Goal: a volume per atom of 20.31 Å³ for K2Ag4S3 (C2/m), within 0.10 Å³, set by share of K replaced by Na. All runs are PET-OMAD-S calculations in UPET 0.3.1. Only the following settings are available for runs: 0, 25, 50, 75 and 100 %.

At 25 %, the result is 21.55 Å³. The value is above target. To find the direction, the next run is at 75 %: 20.24 Å³. That meets the target within the tolerance. The search stops here after two runs. By interpolation, the setting for exactly 20.31 Å³ is about 72.3 %.